Here I look among 11 crystals that contain magnesium for one with a band gap of 0.5 eV within 0.1 eV, calculating each candidate in turn with LDA in GPAW with local orbitals. All structures were first relaxed with PBE, and I used them as they were. Below is the mean atomic mass of every candidate, known before the search.

| candidate | structure | mean atomic mass (u) |
|---|---|---|
| Mg2ZnCd3O6 | Cm | 45.60 |
| MgTe | wurtzite | 75.95 |
| MgZn3Pb2S6 | P4/mmm | 68.93 |
| NaMgAs | P6_3/mmc | 40.74 |
| MgHg3Pb2S6 | P4/mmm | 102.74 |
| MgZnCdO3 | Cm | 41.68 |
| MgZn2O3 | Cm | 33.84 |
| MgSn3Pb2S6 | P4/mmm | 82.27 |
| MgCd2O3 | Cm | 49.52 |
| Mg2SeS | P-4m2 | 39.91 |
| Mg2Zn3CdO6 | Cm | 37.76 |

Earlier results for crystals that contain magnesium show that those with a higher mean atomic mass mostly have a smaller band gap. I use this to choose the next candidate.

1. For Mg2Zn3CdO6, my first candidate, I obtain 1.0 eV.
2. The result is above the target. Next I try MgCd2O3, whose mean atomic mass is higher (49.52 u), and obtain 0.5 eV.

This crystal meets the requirement, and the search ends.